Selecting one of the crystals of four elements by its transverse speed of sound

In this exercise, the transverse speed of sound of 12 crystals of four elements is calculated candidate by candidate with PET-OMat-S in UPET, until one is found at 3.402 km/s within 0.100 km/s.

Earlier work has established the volume per atom of all candidates. The values are as follows.

| candidate | structure | volume per atom (Å³) |
|---|---|---|
| Na4NiPdAs4 | C2/m | 22.25 |
| Ca2TiCoO6 | P4/mmm | 11.06 |
| TiCo4Ir2W | Amm2 | 12.71 |
| LaFe2SbO6 | R3 | 12.75 |
| IrRuWMo | Pmmm | 14.99 |
| Al2In2SbAs3 | Fmm2 | 27.95 |
| TaCr2WN2 | P4mm | 11.00 |
| Sr4In2PN | Amm2 | 30.65 |
| Sr4Ca4GeSn3 | Pm | 34.27 |
| Na3LiBr2Cl2 | Cmm2 | 30.45 |
| AlGaAsP | I2_12_12_1 | 22.21 |
| ZrTi3Nb2N6 | P4/mmm | 10.59 |

Since earlier results for crystals of four elements show that a larger volume per atom mostly accompanies a lower transverse speed of sound, we let the volume per atom guide the choice. Starting with LaFe2SbO6, we obtain 2.748 km/s. Since the value is too low, the next candidate should have a smaller volume per atom. We choose TaCr2WN2 (11.00 Å³), which gives 3.428 km/s. This crystal is therefore the one sought, and the search ends here.